Which of 11 crystals of space group R-3m that contain nitrogen has an effective hole mass of 0.391 mₑ, to within 0.010 mₑ? To answer this, the effective hole mass is calculated candidate by candidate with PBE, using CP2K. The crystal structures were taken from an earlier relaxation with PBEsol.

The starting point is the minimum direct gap of the candidates, taken from earlier calculations and given in the following table.

```
candidate	minimum direct gap (eV)
HfGe5N8	0.931
Sc2Ga2InN5	2.199
Y4InN5	1.137
Hf2AgN3	1.999
Y2ScInN4	1.482
Y2ScGaN4	1.398
Sc2Al2InN5	2.327
Sc4GaN5	1.331
SiGe5N8	2.198
Sc2AlInN4	2.111
ZrCdN2	2.300
```

Earlier results for crystals of space group R-3m that contain nitrogen show that those with a larger minimum direct gap mostly also have a larger effective hole mass, and this guides the choice of the next candidate. For Hf2AgN3, with which the search opens, the result is 1.796 mₑ. Since the result lies above the target, we turn to a crystal with a smaller minimum direct gap, namely HfGe5N8 at 0.931 eV. It gives 0.394 mₑ. That agrees with the target of 0.391 mₑ closely enough, so this is the crystal in question, and the search stops.